To find which of 8 crystals of space group P4/nmm that contain nitrogen reaches a transverse speed of sound of 3.3 km/s within 0.1 km/s, we ran r2SCAN calculations in the unnamed code, one candidate at a time. Each candidate's mean nearest-neighbour distance had been calculated earlier. These values are given below.

```
candidate  mean nearest-neighbour distance (Å)
ThBrN                                     2.68
ZrVN                                      2.11
TaNbN                                     2.24
ThNCl                                     2.64
HfNbN                                     2.20
TaSeN                                     2.37
TaVN                                      2.13
TaSN                                      2.28
```

We used a trend from earlier results for crystals of space group P4/nmm that contain nitrogen: those with a larger mean nearest-neighbour distance mostly have a lower transverse speed of sound. The first candidate was TaSeN, and its transverse speed of sound came out as 2.5 km/s. The value was below the target. We moved to a smaller mean nearest-neighbour distance and took TaVN (2.13 Å), which gave 3.7 km/s. The last two results, on a straight line, pointed to a mean nearest-neighbour distance of about 2.21 Å. Among those left, HfNbN (2.20 Å) was nearest. Its result was 3.3 km/s. The result was within the tolerance, and the search ended with this crystal.